The question is which share of Nb replaced by Ta brings the density of NaLiNb2O6 (R3) to 5.0 g/cm³, within 0.1 g/cm³. It is answered with LDA in the unnamed code. The data set covers 0, 25, 50, 75 and 100 % and no other settings.

The first run, at 0 %, gives 4.7 g/cm³.

At the end setting of the first run, the value was too low. So the search can only move one way. 25 % comes next, with a result of 5.4 g/cm³. The results for 0 % and 25 % lie on either side of 5.0 g/cm³. No setting lies between them. Neither result is within the tolerance. The best one is 0 %, which gives 4.7 g/cm³. A straight line gives about 11 % for the target.